This section identifies which of 17 aluminium vacancies reaches a defect formation energy of 3.7 eV to within 0.2 eV. Each candidate is calculated in turn with PBE in GPAW. The following table lists the outward shift of the neighbours of the candidates, taken from earlier calculations.

| candidate | crystal structure | defect | mean outward shift of neighbours (Å) |
|---|---|---|---|
| AlN | I4/mmm | Al vacancy, −2% biaxial strain in the (001) plane, cell of 31 atoms | 0.08 |
| AlInCdO4 | R3m | Al vacancy, cell of 27 atoms | 0.21 |
| AlIn2P3 | P3m1 | Al vacancy, cell of 23 atoms | 0.08 |
| Al3InP4 | Amm2 | Al vacancy (site 2 of 2), cell of 31 atoms | 0.04 |
| Ta3Al5 | Pmmm | Al vacancy (site 2 of 4), cell of 31 atoms | -0.04 |
| Li2AlGaTe4 | I-4 | Al vacancy, cell of 31 atoms | -0.31 |
| MgAl2 | I4/mmm | Al vacancy, cell of 26 atoms | -0.03 |
| AlWBi | I4mm | Al vacancy, cell of 26 atoms | -0.01 |
| AlSb | zinc blende | Al vacancy, cell of 31 atoms | -0.20 |
| AlFe | CsCl type | Al vacancy, cell of 31 atoms | -0.21 |
| ZnAl2S4 | spinel | Al vacancy, cell of 27 atoms | 0.10 |
| Al3As2P | Cm | Al vacancy (site 4 of 6), cell of 35 atoms | -0.10 |
| AlP | zinc blende | Al vacancy, cell of 53 atoms | 0.00 |
| AlB2P3 | P3m1 | Al vacancy, cell of 23 atoms | -0.27 |
| ScAlInN3 | P3m1 | Al vacancy, cell of 23 atoms | 0.14 |
| Na2Al2SiGe | P4mm | Al vacancy, cell of 23 atoms | -0.03 |
| Al3Cu | P4/mmm | Al vacancy (next to 8 Al and 4 Cu), cell of 31 atoms | -0.04 |

Earlier results for aluminium vacancies link a larger outward shift of the neighbours to a higher defect formation energy in most cases, and the candidates are chosen accordingly. As the first candidate, the Al vacancy in AlWBi has a defect formation energy of 0.9 eV. This is below the target, so a crystal with a larger outward shift of the neighbours is next: the Al vacancy in ScAlInN3, with 0.14 Å. It gives 7.0 eV. Drawing a straight line through the last two points gives an outward shift of the neighbours of about 0.06 Å for the target. The Al vacancy in Al3InP4, with 0.04 Å, is the nearest of those left and gives 5.0 eV. The value is too high. We therefore turn to the Al vacancy in AlP, whose outward shift of the neighbours is smaller at 0.00 Å, and obtain 3.7 eV. With a result matching 3.7 eV, this crystal is the one sought, identified after four runs.